At which biaxial strain in the (0001) plane does the volume per atom of LiHF2 (R-3m) reach 8.63 Å³, within 0.03 Å³? We answer this with PBE calculations in VASP. Calculations can be done at -2, -1, 0, +1 and +2 % only, which sets the resolution of the answer.

We start at +2 % and obtain 9.09 Å³.

The current result is too high, and stretching a crystal usually gives it more volume. The search accordingly continues with 0 % and obtains 8.79 Å³.

A straight line through the last two runs reaches the target at about -1.1 %. The nearest available setting is -1 %, which gives 8.64 Å³.

This is within the tolerance, so the search stops here.

The table below lists all runs described above, in the order in which they were made.

| strain (%) | volume per atom (Å³) |
|---|---|
| 2 | 9.09 |
| 0 | 8.79 |
| -1 | 8.64 |